This section reports on a search among 9 crystals that contain fluorine for one with a minimum direct gap of 7.6 eV, with a tolerance of 0.2 eV. Each candidate is calculated in turn with WC in ABINIT. For all candidates the mean atomic mass is available in advance. The values are as follows.

| candidate | mean atomic mass (u) |
|---|---|
| KSrCO3F (P-6m2) | 29 |
| CsMgF3 (cubic perovskite) | 43 |
| BaCdF4 (R-3m) | 54 |
| SrF2 (fluorite) | 42 |
| CaF2 (fluorite) | 26 |
| CdF2 (fluorite) | 50 |
| CsF (rock salt) | 76 |
| CsBr2F (P4/mmm) | 78 |
| BaF2 (fluorite) | 58 |

Earlier results for crystals that contain fluorine show that those with a higher mean atomic mass mostly have a smaller minimum direct gap, and this guides the choice of candidates.

The first candidate is KSrCO3F, whose minimum direct gap comes out as 4.4 eV.

Since the value falls short of the target, the next candidate was chosen with a lower mean atomic mass. This is CaF2, at 26 u, and the result was 7.6 eV.

The result matches the target of 7.6 eV, so this is the crystal that was looked for.